Finding the biaxial strain in the (0001) plane at which MoS2 (P6_3/mmc) reaches a target minimum direct gap

The aim was to find the biaxial strain in the (0001) plane that brings the minimum direct gap of MoS2 (P6_3/mmc) to 2.20 eV, within a tolerance of 0.03 eV, on the basis of HSE06 calculations carried out in PySCF. The crystal structures used in these calculations had previously been relaxed at the PBE+D3(BJ) level. Runs can be carried out only at -2, -1, 0, +1 and +2 %, with no intermediate settings.

We began at -1 %, which yields 2.46 eV. The result lies above the target. Because the direction of change is not yet known, a second run at +1 % was performed, which gives 2.20 eV. This value is within the tolerance, so the search ends after two runs.